**Finding the pressure that gives YTaO4 (P-4m2) a chosen band gap**

The pressure is varied until the band gap of YTaO4 (P-4m2) comes to 4.314 eV, within 0.004 eV. The runs use HSE06@PBE in GPAW. The structures come from an earlier relaxation with PBEsol. The search is limited to the settings 0, 1.5, 3, 4.5 and 6 GPa, since runs are possible there and nowhere else.

The first run, at 0 GPa, gives 4.373 eV. An end setting was tried first, and the value it gave lies above the target. The remaining candidates are therefore all on one side. 3 GPa is next and yields 4.337 eV. By a linear estimate from the last two runs, the target lies at about 4.9 GPa. The next run uses the nearest setting, 4.5 GPa, and gives 4.317 eV. This result is close enough to the target, so no further run is needed.